Among 8 films that contain selenium, one with an electron affinity of 4.253 eV is sought. The tolerance is 0.040 eV. Calculations run one by one with VASP and r2SCAN+rVV10. Relaxation of the structures was done separately, with PBE. Each candidate has a band gap from earlier calculations. These values are collected in the table.

```
candidate         crystal structure                    film  band gap (eV)
SiSnSeO3(100)                     –  9 Å, Se at the surface          0.552
Ca3Se2S(11-20)                P-6m2                  10.2 Å          2.528
Zn4TeSe2S(11-20)               P3m1                   6.1 Å          2.521
SnPb4SeS4(100)                 I4mm                   8.5 Å          1.402
BaAg2SnSe4(010)                I222                  11.6 Å          1.325
Pb2SeS(11-20)                  R-3m                   8.6 Å          1.522
Zn4SeS3(010)                     Cm                   3.9 Å          3.145
Cd2SeS(11-20)                   R3m                   8.6 Å          1.865
```

This search draws on earlier results for films that contain selenium. In those, the electron affinity was mostly smaller when the band gap was larger. The next candidate is chosen accordingly.

The search starts with Zn4SeS3(010). The result is 3.173 eV.

The result falls short. Next comes Pb2SeS(11-20), with a smaller band gap of 1.522 eV. The calculation gives 3.397 eV.

The target is higher. Hence SiSnSeO3(100) is tried, whose band gap is smaller at 0.552 eV. Its value is 4.774 eV.

The target is lower. Hence BaAg2SnSe4(010) is tried, whose band gap is larger at 1.325 eV. Its value is 4.246 eV.

With this result the search is complete after four runs. This crystal is the answer.